# Search for a given formation energy among crystals that contain tin

The question was which of 11 crystals that contain tin had a formation energy of -0.4749 eV/atom, within 0.1000 eV/atom. The formation energy was calculated for one candidate at a time with PBE in Quantum ESPRESSO. The volume per atom of each candidate, known from earlier calculations, was as follows.

| candidate | volume per atom (Å³) |
|---|---|
| Ni2CuSn (Heusler) | 13.4 |
| Cd2CuSnO4 (Pmm2) | 15.1 |
| ScInSn (half-Heusler) | 27.7 |
| Ca2ZrSnO6 (P4/mmm) | 13.8 |
| SnC (zinc blende) | 16.5 |
| CdSn3S4 (R-3m) | 23.9 |
| Sn3Te2 (P2_1/m) | 33.3 |
| SiSn3 (R3m) | 32.3 |
| BaZr2SnO6 (I-42m) | 14.6 |
| GeSnO4 (C2) | 19.4 |
| Ba4SnPbO8 (P2/m) | 18.0 |

Among crystals that contain tin, a larger volume per atom had mostly gone with a higher formation energy in earlier results. The choice was guided by this.

1. First, Ca2ZrSnO6 was taken, giving a formation energy of -2.5651 eV/atom.
2. A candidate with a larger volume per atom was needed because the result was too low. CdSn3S4, with 23.9 Å³, gave -0.4309 eV/atom.

This was the crystal sought, and the search ended after two runs.